My question here is simple: what shear strain between [110] and [001] brings the mean nearest-neighbour distance of CaF2 (fluorite) to 2.3274 Å, give or take 0.0010 Å? To find out, I ran vdW-DF3-opt1 calculations in Quantum ESPRESSO. The settings available to me were limited to 0, +1.12, +2.25 and +3.38 %.

I began with 0 %, which gives 2.3451 Å. At the edge of the available range, the first setting gives a value above the target. The search is thus restricted to one side. Setting +2.25 % is tried next and yields 2.3279 Å. This falls within the tolerance, and I stopped there.